## Picking from crystals that contain bismuth a crystal with the right bulk modulus

Among 12 crystals that contain bismuth, the aim was to find one whose bulk modulus is 32.07 GPa, give or take 5.00 GPa. Each candidate was calculated in turn with SevenNet-l3i5, using SevenNet.

From earlier calculations, the formation energy of each candidate is as follows:

```
candidate	structure	formation energy (eV/atom)
ZnPd6BBi	P-6	-0.28
Mg2Bi	I4/mmm	-0.03
LaTi2BiO6	P4/mmm	-2.61
Ag3Bi2SbTe6	P-3m1	-0.14
K2TaBiO6	Fm-3m	-1.87
CaSnBi2O6	R-3	-1.72
ScTiRuBiO6	R3	-2.02
BaMg2Bi2	P-3m1	-0.61
Ag3Bi2SbSe6	P-3m1	-0.24
LuGa2BiO6	P-3m1	-2.11
Ga2InBiO6	R-3	-1.53
Ag3Bi2SbS6	P-3m1	-0.20
```

Among crystals that contain bismuth, a higher formation energy usually goes with a lower bulk modulus, at least in earlier results. That steered which candidates I picked.

For CaSnBi2O6, the first candidate, the bulk modulus came out as 72.68 GPa.

Too high, so I moved to a crystal with a higher formation energy, namely BaMg2Bi2 (-0.61 eV/atom), which gave 31.81 GPa.

This crystal fits the target, so no further candidates needed checking.